Task: find the strain along [010] under uniaxial stress at which the density of Ga3InN4 (Pm) reaches 6.38 g/cm³, within 0.01 g/cm³. Calculations with PET-OMAD-S in UPET 0.3.1. Runs are available only at -2, -1, 0, +1 and +2 %.

At -1 %: 6.41 g/cm³.

The result is too high, and stretching a crystal usually lowers its density. That points to +1 %, which was run next and gives 6.35 g/cm³.

Estimate by straight line: 0.0 %. Next run at 0 %: 6.38 g/cm³.

That meets the tolerance. No further runs needed.